This section searches for the strain along [1-100] under uniaxial stress that gives PtS2 (CdI2 type) a uniaxial stress of 1.51 GPa, within 0.30 GPa, using LDA in SIESTA. Runs are limited to -1.6, -0.8, +0.8 and +1.6 %, and no other setting can be chosen.

We start at -1.6 % and obtain -2.76 GPa. So far the result is too low, and more stretching needs more tensile stress. The search therefore moves to -0.8 %, on the side that corrects this, and obtains -1.50 GPa.

The linear estimate from the last two runs is about +1.11 %, so the next run is at +0.8 %, the nearest available setting. It gives 1.44 GPa. Since this is close enough to 1.51 GPa, within the tolerance, no further runs are needed. The search took three runs in total.